We asked at which biaxial strain in the (001) plane the density of states near the Fermi level of Fe3Co2Ni (Cmmm) reaches 1.127 states/eV per atom, to within 0.008 states/eV per atom, and answered this with PBE calculations in GPAW. Only the settings 0, +1, +2 and +3 % are accessible in these calculations.

At 0 %, the first calculation yields 0.969 states/eV per atom. Because the first run was made at an extreme setting and its value came out too low, the search can move in one direction only. With +1 %, the result is 1.034 states/eV per atom. The linear estimate based on the last two runs is about +2.4 %. At +2 %, the nearest setting available, the result is 1.094 states/eV per atom. Fitting a straight line to the last two points gives an estimate of about +2.5 %. The next run is at the nearest available setting, +3 %, and gives 1.129 states/eV per atom. With this, the target of 1.127 states/eV per atom is met within the tolerance, and the search is finished after four runs.